Which of 14 films that contain silicon has an ionisation energy of 6.8 eV, within 0.2 eV, is examined here with SCAN in VASP, the ionisation energy being calculated for one candidate at a time. The calculations were carried out on structures that had already been relaxed with r2SCAN.

As a starting point, the band gap of each candidate, as determined in earlier calculations, is shown below.

\begin{tabular}{lrrr}
\hline
candidate & crystal structure & film & band gap (eV) \\
\hline
TiSiO4(010) & Pmc2\_1 & 15.3 Å & 3.472 \\
Ge2SiN4(010) & P2\_1/m & 7.6 Å & 1.202 \\
Si3Sn(100) & P2/m & 22.8 Å, H-capped & 0.495 \\
ZrSiSe(100) & P4/nmm & 7.2 Å & 0.211 \\
SiGe(010) & Ama2 & 11.1 Å, H-capped & 1.304 \\
SiGeO4(110) & C222\_1 & 15.0 Å & 4.948 \\
GeSiC2(100) & P-4m2 & 7.9 Å, H-capped & 2.433 \\
Al2SiGeO7(010) & Cm & 11.8 Å & 3.564 \\
ZrSiGe2O8(100) & Cmmm & 9.3 Å & 1.407 \\
Si3Ge(010) & Pmc2\_1 & 20.1 Å, H-capped & 0.793 \\
SiSn(100) & Imm2 & 8.4 Å, H-capped & 1.318 \\
SiO2(110) & rutile & 14.8 Å & 4.648 \\
Si4GeSn(11-20) & P3m1 & 4.0 Å, H-capped & 2.266 \\
SiC(110) & zinc blende & 6.2 Å, H-capped & 2.853 \\
\hline
\end{tabular}

In earlier results for films that contain silicon, crystals with a larger band gap were mostly found to have a higher ionisation energy, and this was taken into account in choosing the next candidate.

1. The first crystal examined is Si4GeSn(11-20), and its ionisation energy is 5.2 eV.
2. The result lies below the target. Accordingly, Al2SiGeO7(010), whose band gap of 3.564 eV is larger, is calculated next and gives 7.4 eV.
3. A linear estimate from the two most recent results suggests a band gap of roughly 3.210 eV. The closest candidate left is TiSiO4(010), at 3.472 eV, which yields 6.8 eV.

This crystal is therefore the one that was sought, and the search was concluded after three runs.